# Matching a given band gap among crystals of space group C2 that contain sulfur

The aim is to find which of 10 crystals of space group C2 that contain sulfur has a band gap of 0.65 eV, within 0.07 eV. The band gap is calculated for one candidate at a time with PBE+D3(BJ) in VASP. The following table gives the known mean atomic mass of every candidate.

```
candidate    mean atomic mass (u)
P4S3O3                         27
ZnCdAs2S6                      52
Bi4S3O3                        98
AlPTe2S2                       63
Se5S                           71
As4S3O3                        44
TaSeS                          97
GaPTe2S2                       70
ZrHf2Ti2S10                    58
InPTe2S2                       78
```

For crystals of space group C2 that contain sulfur, a higher mean atomic mass has in earlier results usually been accompanied by a smaller band gap. The next candidate was selected accordingly.

The first calculation, for TaSeS, yields a band gap of 0.00 eV.

This result is too low, so a crystal with a lower mean atomic mass is taken next: Se5S, with 71 u. It gives 0.68 eV.

As the result lies within the tolerance, the search ended with this crystal.